**Screening crystals of space group Pm for a target maximum zone-centre phonon frequency without LO shift**

We go through 13 crystals of space group Pm one at a time, computing the maximum zone-centre phonon frequency without LO shift with GFN1-xTB in tblite, until one lands within 20.00 cm⁻¹ of 940.18 cm⁻¹. Known beforehand for all candidates, the mean atomic mass is:

```
candidate,mean atomic mass (u)
ScGa3In4N8,51.59
Ga8As3P5,58.59
TaSi5C6,32.79
AlGa7Sb2As6,75.51
Si5Sn7,80.95
AlGa2As2P,57.87
Si5Ge6Sn,57.91
Si7Sn,39.41
Al3BAs2P2,37.94
Al6SbAsP4,40.21
W2Mo2SeS7,71.91
ZrSi5N8,24.55
Ge6SnPb,95.21
```

Earlier results for crystals of space group Pm show that those with a higher mean atomic mass mostly have a lower maximum zone-centre phonon frequency without LO shift. This guides the choice of candidates. The calculation for Si5Sn7, our first pick, gives 447.13 cm⁻¹. Below target, so a lower mean atomic mass is next: TaSi5C6 (32.79 u) gives 788.14 cm⁻¹. Too low. We pick ZrSi5N8 with a lower mean atomic mass of 24.55 u and obtain 947.77 cm⁻¹. This crystal fits 940.18 cm⁻¹, so the search closes after three runs.